Finding a crystal with the wanted Young's modulus among crystals of three elements

Using PET-OMAD-S in UPET 0.3.1, we go through 13 crystals of three elements one by one, looking for a Young's modulus of 91.5 GPa within 4.0 GPa. For each candidate, the volume per atom from earlier calculations is as follows.

| candidate | structure | volume per atom (Å³) |
|---|---|---|
| HfTaMo2 | P4/mmm | 17.008 |
| KYAu10 | P6/mmm | 20.110 |
| InAsO4 | I4_1/a | 11.044 |
| Li3AgBr4 | Pm-3m | 21.188 |
| Li2SiO3 | Cmc2_1 | 9.812 |
| La2PTe | P4/mmm | 29.854 |
| Hf2SN2 | P6_3/mmc | 13.888 |
| CdSnP2 | I-42d | 25.048 |
| InCuSe2 | P3m1 | 24.020 |
| Ti3AlGe | Pm-3m | 19.898 |
| In6SbP5 | Cm | 26.752 |
| Ga4Te3Se3 | C2 | 27.639 |
| In7Au4Sb | P-43m | 23.574 |

For crystals of three elements, earlier calculations suggest that the volume per atom and the Young's modulus tend to move in opposite directions: a larger volume per atom mostly means a lower Young's modulus. That guides which candidate to try. To start, we calculate CdSnP2 and get 77.8 GPa. That is too low, so a crystal with a smaller volume per atom is next: InCuSe2, whose volume per atom is 24.020 Å³. It gives 50.1 GPa. The result for InCuSe2 moved away from the target, against the rule of thumb, so the volume per atom is clearly not all that counts. We carry on with the search. Because the last result is too low, the search moves to a crystal with a smaller volume per atom, namely HfTaMo2 (17.008 Å³). The result is 106.6 GPa. A linear estimate based on the last two results gives a volume per atom of roughly 18.882 Å³. Among those left, Ti3AlGe is closest at 19.898 Å³. Its result is 90.5 GPa. So this is the one, and no further candidates need checking.